## MgTe (wurtzite): reaching a set mean nearest-neighbour distance by adjusting thickness of a film with (10-10) faces

I am looking for the thickness of a film with (10-10) faces at which the mean nearest-neighbour distance of MgTe (wurtzite) comes to 2.7394 Å (within 0.0020 Å), using r2SCAN in VASP 6.6.1. For this question I am limited to the settings 4, 7.9, 11.9 and 15.8 Å, and I cannot place runs between them.

I started at 15.8 Å, which gives 2.7537 Å. Since the first value, taken at one end of the available settings, was too high, the remaining candidates all lie on a single side. Next comes 11.9 Å, and it gives 2.7401 Å. This meets the target within the tolerance, so I concluded the search after two runs.